Using the unnamed code with r2SCAN, we search for the thickness of a film with (11-20) faces at which the band gap of LiGaTe2 (R3m) equals 0.58 eV within 0.04 eV. Each crystal structure was first relaxed with PBE, and the calculations were then performed on the relaxed structures. Calculations can only be run at the following settings: 6.6, 11, 15.4 and 19.8 Å.

The first calculation is made at 11 Å and gives 0.98 eV. Since the value is too high and one run cannot indicate the direction, we try 15.4 Å next. This gives 0.73 eV. We are getting closer but have not yet reached the target. A run further on, at 19.8 Å, gives 0.57 eV. That is within the tolerance, so the search finishes after three runs.